Which pressure gives HfTiSiSnO8 (I-4m2) the right band gap

Here we're looking for the pressure that gives HfTiSiSnO8 (I-4m2) a band gap of 4.45 eV, within 0.02 eV. The calculations are done with HSE06 in the unnamed code. For the structures, we started from ones relaxed with PBEsol. We can only run it at 0, 4, 8, 12 and 16 GPa, so those are the settings to pick from.

Starting at 0 GPa, we get 4.26 eV. Too low on the first try, and that was at the end of the range, so there is nothing further in that direction. We go to 4 GPa, which comes out at 4.36 eV. A linear estimate based on the last two runs says about 7.6 GPa. The nearest setting we have is 8 GPa, giving 4.45 eV. That's within the tolerance of the target, so we can stop here.